# A crystal with the wanted net spin moment per atom among crystals of space group P-3m1

Goal: among 9 crystals of space group P-3m1, find one with a net spin moment per atom of 0.7 μB (tolerance 0.1 μB). Each candidate is calculated separately in SIESTA at the PBEsol level.

The table below gives the density of states near the Fermi level of the candidates as found in earlier calculations.

```
candidate  DOS within 0.2 eV of the Fermi level (states/eV per atom)
LaTiAl2O6                                                      0.446
MnFe3Co2                                                       0.921
CoCu5                                                          0.525
CrAg2O2                                                        0.483
VMnAs2                                                         0.784
VMnP2                                                          0.711
MnCoPd                                                         1.267
VMnSb2                                                         0.866
NiPd                                                           1.945
```

For crystals of space group P-3m1, earlier results link a higher density of states near the Fermi level with a larger net spin moment per atom in most cases. Candidates are picked with this in mind.

Run 1 is CoCu5. Result: 0.3 μB. The result is below target. Next comes VMnAs2, whose density of states near the Fermi level is higher at 0.784 states/eV per atom, and it gives 0.8 μB. This is the crystal that was looked for, so the search stops here.